**Which of the crystals that contain aluminium has the wanted effective hole mass**

I am looking for a crystal among 11 crystals that contain aluminium whose effective hole mass is 0.416 mₑ, within 0.030 mₑ. Each candidate is calculated in turn with PBE+D3(BJ) in VASP 6.6.1. The crystal structures had been relaxed with PBEsol before these calculations. Earlier calculations provide the band gap for all candidates, listed here.

```
candidate           band gap (eV)
Al4AsP3 (Cm)                1.459
AlBN2 (Pmc2_1)              4.013
Al2GaSb2As (Cm)             0.359
AlGa4SbAs4 (I-4m2)          0.421
AlGa2As3 (P-4m2)            0.822
AlGaInAs3 (Imm2)            0.510
Al4N3F3 (C2)                3.028
AlBPN (Pmc2_1)              0.731
Al3As2P (Imm2)              1.434
Al3InHg2Te8 (C2)            0.906
Al2GaAsP2 (Cm)              1.397
```

For crystals that contain aluminium, those whose band gap is larger have mostly had an effective hole mass that is larger as well, according to earlier results. That guides which candidate comes next.

1. First candidate: AlGa2As3, with an effective hole mass of 0.128 mₑ.
2. Since the value is too low, a larger band gap is needed. Al4AsP3 has 1.459 eV and gives 0.323 mₑ.
3. That is too low, so the next candidate should have a larger band gap: Al4N3F3, with 3.028 eV. It gives 1.880 mₑ.

Summary after three runs: the search found no crystal. With 0.416 mₑ as the target, the search rule and the results in hand place the wanted band gap between 1.459 eV and 3.028 eV, and no remaining candidate has a value there. The closest result was 0.323 mₑ, for Al4AsP3.